The aim was to find the pressure at which the basal-plane product of resistivity and mean free path of TaPbSe2 (P-6m2) came to 13.576 ×10⁻¹⁶ Ω m², within 0.020 ×10⁻¹⁶ Ω m². The runs used PBEsol in VASP. Only a fixed set of settings was available for the simulations: 0, 1, 2, 3 and 4 GPa.

At 1 GPa, the starting point, the result was 13.738 ×10⁻¹⁶ Ω m². The first value was too high. Without knowing which way to move, we ran a second calculation at 0 GPa, which gave 13.839 ×10⁻¹⁶ Ω m². A linear estimate from the last two runs put the target near 2.6 GPa, so the run was made at 3 GPa, the closest setting available. It gave 13.432 ×10⁻¹⁶ Ω m². Fitting a straight line to the last two runs gave an estimate of about 1.9 GPa. The closest available setting was 2 GPa, and it yielded 13.569 ×10⁻¹⁶ Ω m². This result fell within the tolerance, so no further runs were needed. In all, the search took four runs.